**Search among crystals that contain iron for a prescribed maximum atomic spin moment**

Among 8 crystals that contain iron, a crystal with a maximum atomic spin moment of 2.512 μB, within 0.050 μB, was sought. The maximum atomic spin moment was calculated for one candidate at a time with vdW-DF-cx in VASP 6.6.1.

Earlier calculations give the following values of the volume per atom for the candidates.

```
candidate	volume per atom (Å³)
AlFe (CsCl type)	11.62
FeCo3Ni3Pt (P-4m2)	11.22
FePd (R-3m)	13.30
FeCoNiPd (Pmmm)	11.84
FePt (CsCl type)	13.76
FeCo (Cmmm)	10.94
FePd (CsCl type)	13.56
MnFeCoNi (Pmmm)	10.42
```

For crystals that contain iron, earlier results indicate that the maximum atomic spin moment tends to be larger when the volume per atom is larger. This was used to select the next candidate. The first candidate is FeCoNiPd, with a maximum atomic spin moment of 2.840 μB. This is above the target, so a crystal with a smaller volume per atom was chosen next: FeCo3Ni3Pt, whose volume per atom is 11.22 Å³. It gives 2.621 μB. Connecting the last two results by a straight line gives a volume per atom of about 10.91 Å³ for the target. The next candidate, FeCo (10.94 Å³), gives 2.515 μB. This crystal meets the criterion, and the search stops here.